### Tuning the in-plane stress of SnS2 (CdI2 type) by biaxial strain in the (0001) plane

This memo records a search for the biaxial strain in the (0001) plane at which SnS2 (CdI2 type) reaches an in-plane stress of 0.8 GPa, give or take 0.2 GPa. All runs use LDA in VASP. Runs are available only at -1, -0.5, +0.5 and +1 %.

My first setting was -1 %, which gives -1.6 GPa. The value so far is too low. Since more stretching needs more tensile stress, I moved to +0.5 %, which gave 0.7 GPa. That meets the target within tolerance. I ended the search after two runs.